## Target band gap of Zr3Ge3N8 (R3) and the corresponding biaxial strain in the (0001) plane

Calculations with GLLB-SC in GPAW were used to find the biaxial strain in the (0001) plane at which Zr3Ge3N8 (R3) attains a band gap of 3.886 eV, within 0.030 eV. The crystal structures had previously been relaxed with r2SCAN. Runs are restricted to the settings -2, -1, 0, +1 and +2 %.

The search was begun at 0 %, where 3.750 eV was obtained. As the value was too low and the direction of change was not yet known, a second run was made at −2 %. It gave 3.995 eV.

A straight line through the last two runs reaches the target at about −1.1 %. The nearest available setting, −1 %, gave 3.869 eV. As this falls within the tolerance, no further settings were examined.